At which number of layers does the band gap of HfSe2 (CdI2 type) come to 1.209 eV, within 0.009 eV? I used HSE06@PBE calculations in GPAW to find out. I had relaxed the crystal structures with PBE+D3(BJ) before these calculations. Only the settings 1, 2, 3 and 4 layers are open to calculation here.

At 1 layer, the first run gives 1.314 eV.

My first run used a setting at one end of the range, and its value came out too high. That leaves only the settings on one side, so I ran 2 layers next. It gives 1.203 eV. The result meets the target of 1.209 eV within the tolerance, so the search ends after two runs.